### Screening crystals that contain thulium by volume per atom

Which of 13 crystals that contain thulium has a volume per atom of 14.75 Å³, within 0.40 Å³? Each candidate is calculated in turn. The calculations use PBE in VASP 6.6.1. The table below gives the known mean atomic mass of each candidate.

```
candidate	structure	mean atomic mass (u)
TmCo2Si2	I4/mmm	69
Tm3Mn3C	P2_1/c	98
Tm2ZnBeCo2	P2_1/m	88
TmZn8Cr4	I4/mmm	69
Tm2Mn3Rh9As7	P-6	93
Tm8In3Co	P6_3mc	146
Tm2Ga9Co2Ru	Cmcm	85
TmMn6Sn6	P6/mmm	93
TmVB2	P6_3/mmc	60
TmVO4	I4_1/amd	47
TmGa2Ni3	P6/mmm	81
Tm3Mn8In	P6_3/mmc	88
Tm5Ni2Bi	I4/mcm	146
```

Earlier results for crystals that contain thulium show a trend. Those with a higher mean atomic mass mostly have a larger volume per atom. This guides the choice. The rule applies only to crystals that contain thulium. The opening candidate is Tm8In3Co, with a result of 26.15 Å³. That is too high. The next candidate has a lower mean atomic mass. It is TmVB2, with a mean atomic mass of 60 u. It gives 13.63 Å³. The value falls short. A higher mean atomic mass should help. TmCo2Si2 has 69 u and gives 14.59 Å³. This is the crystal sought. The search is complete.